Setting the density of NiRu2 (C2/m) by varying the biaxial strain in the (001) plane

We determine the biaxial strain in the (001) plane at which NiRu2 (C2/m) has a density of 11.736 g/cm³. The tolerance is 0.010 g/cm³. Calculations use PBEsol as implemented in VASP. Calculations are available only at -1.5, -1, -0.5 and 0 %.

We begin with 0 %, which gives 11.577 g/cm³. The current result is too low. It is known that stretching a crystal usually lowers its density. This points to −1 %, which yields 11.704 g/cm³.

The change moved toward the target but fell short. The next run goes further, to −1.5 %. This yields 11.767 g/cm³. Between −1.5 % and −1 %, two neighbouring settings, the result passes the target of 11.736 g/cm³. Both results lie outside the tolerance. With 11.767 g/cm³, −1.5 % is the closer of the two. The target would be reached at roughly −1.25 % on a straight line.